Task: find the biaxial strain in the (001) plane that gives Si (diamond) a band gap of 0.941 eV, within 0.020 eV. The answer comes from MS2 calculations done in GPAW. The available settings are -3, -2, -1 and 0 %, and no others can be run.

The first run, at 0 %, gives 1.068 eV.

An end setting was tried first, and the value it gave lies above the target. The remaining candidates are therefore all on one side. -1 % is next and yields 0.945 eV. That lies within the tolerance around the target of 0.941 eV. The search stops here.